Out of 10 crystals of three elements, we want the one with an effective hole mass of 0.213 mₑ, within 0.050 mₑ. Calculations use LDA in GPAW and treat one candidate at a time. The structures used here were not relaxed with the same method: they had been relaxed with r2SCAN+rVV10 beforehand. The table below lists the band gap for each candidate, taken from earlier calculations.

```
candidate,structure,band gap (eV)
WMoTe4,Cmm2,0.9
MoTeSe,Cm,0.6
WMoO6,Pm,1.4
CdH2O2,P-3m1,1.5
Ge2Bi2Se5,P-3m1,0.3
Ge4Se3S,Cc,0.9
CdSn5S6,Pm,0.5
PbPTe3,R-3,0.8
MoTeSe,P6_3mc,0.7
GeSnS4,P-3m1,0.5
```

Previous results for crystals of three elements indicate that the effective hole mass is mostly larger when the band gap is larger. That helps us choose among the candidates.

The first candidate is WMoO6, and its effective hole mass comes out as 1.723 mₑ. That is too high, so the next candidate has a smaller band gap: CdSn5S6, with 0.5 eV. It gives 0.333 mₑ. The value exceeds the target, so Ge2Bi2Se5, with a smaller band gap of 0.3 eV, comes next and gives 0.230 mₑ. The search ends here, since this is the crystal we wanted.